The question here is at which pressure the volume per atom of MgSnPbBr6 (P312) reaches 28.3 Å³, within 0.2 Å³. I answered it with PBEsol calculations in the unnamed plane-wave code. The calculations can only be done at 0, 2, 4, 6 and 8 GPa.

The first calculation is at 0 GPa. The result is 31.1 Å³.

So far the result is too high. Since pressure lowers the volume per atom, the next setting should be 2 GPa. The run with 2 GPa gives 29.5 Å³.

The last two runs define a straight line. This line reaches the target at roughly 3.5 GPa. The run at the nearest setting, 4 GPa, gives 28.2 Å³.

This is within the tolerance. The search is complete.